The aim is to find the pressure at which SrTiN2 (P4/nmm) has a volume per atom of 13.3 Å³ to within 0.1 Å³, using PBEsol in VASP 6.6.1. Calculations can only be run at the following settings: 0, 5, 10, 15 and 20 GPa.

At 0 GPa the result is 14.2 Å³. At this stage the value is too high. Given that pressure lowers the volume per atom, the next setting is 5 GPa, at 13.7 Å³. Linearly, the target should lie near 9.0 GPa. The closest setting available is 10 GPa, and it gives 13.3 Å³. That meets the tolerance, and the search finishes after three runs.

All runs are collected in the following table, in the order in which they were performed.

```
pressure (GPa)  volume per atom (Å³)
0                               14.2
5                               13.7
10                              13.3
```